At which strain along [001] under uniaxial stress does the minimum direct gap of Li2HfWO6 (C2) come to 3.587 eV, within 0.005 eV? We answer this with PBE calculations in Quantum ESPRESSO. The settings we can compute are limited to -1.6, -0.8, 0, +0.8 and +1.6 %.

Our first run is at 0 % and gives 3.546 eV. This is below the target, and one point is not enough to show which way to move. A second run at +1.6 % gives 3.587 eV. This meets the target of 3.587 eV within the tolerance, so no further runs are needed.